Among 13 point defects in crystals that contain cadmium, the question is which has a change in volume per atom of 1.122 %, within 0.100 %. To answer it, candidates are calculated in turn with PBE in the unnamed code.

The table below lists the distance to the site's neighbours of each candidate, taken from earlier calculations.

| candidate | crystal structure | defect | mean distance to neighbours (Å) |
|---|---|---|---|
| CdHgS2 | Cm | Cu-doped, cell of 36 atoms | 2.336 |
| Mg2ZnCdO4 | Amm2 | Ga-doped, cell of 32 atoms | 1.898 |
| Cd2Sn2AsP3 | C2 | Zn-doped, cell of 32 atoms | 2.472 |
| CdHgTeSe | P3m1 | In-doped, cell of 36 atoms | 2.792 |
| Cd2AgCCl | P4mm | Ni-doped, cell of 30 atoms | 1.898 |
| Zn2Cd2Te3Se | R3m | S-doped, cell of 32 atoms | 2.611 |
| Cd5Te4Se | R3m | Bi-doped, cell of 40 atoms | 2.891 |
| MnCdTe2 | Cmmm | I-doped, cell of 32 atoms | 3.140 |
| Ti2CdPb | Pmmm | Mg-doped, cell of 32 atoms | 3.017 |
| Zn3CdSeS3 | Cm | Cl-doped, +1.6% biaxial strain in the (001) plane, cell of 32 atoms | 2.734 |
| BeCdSn2P4 | I-4 | Sb-doped, cell of 32 atoms | 2.581 |
| CdCu2SnS4 | I-42m | Se-doped, cell of 32 atoms | 2.540 |
| MgCd4Te4S | Cm | As-doped, cell of 50 atoms | 2.612 |

To choose among the candidates, we use what earlier results for point defects in crystals that contain cadmium show: a larger distance to the site's neighbours mostly comes with a larger change in volume per atom.

We begin with Bi-doped Cd5Te4Se. Its change in volume per atom comes out as 0.369 %. The value is too low. A larger distance to the site's neighbours should help, so I-doped MnCdTe2 (3.140 Å) is next. Its result is 1.103 %. That is within the tolerance of the target, and this crystal is the one we wanted.